**Finding the pressure that gives Sc (hcp) the wanted Debye temperature**

Goal: find the pressure that brings the Debye temperature of Sc (hcp) to 390 K within 1 K, using PBEsol calculations in Quantum ESPRESSO. For this check, calculations are possible at 0, 2, 4 and 6 GPa only, and I cannot add intermediate settings.

My first setting was 0 GPa, which gives 381 K. I began at one end of the available settings. The value was too low, so the only settings left to try were on one side, and I continued with 4 GPa. It gave 398 K. A straight line through the last two runs reaches the target at about 2.1 GPa. The nearest available setting is 2 GPa, which gives 390 K. This is close enough to the target of 390 K, and the search ends after three runs.

For reference, I have collected all runs in the table that follows, in the order in which they were made.

| pressure (GPa) | elastic Debye temperature (K) |
|---|---|
| 0 | 381 |
| 4 | 398 |
| 2 | 390 |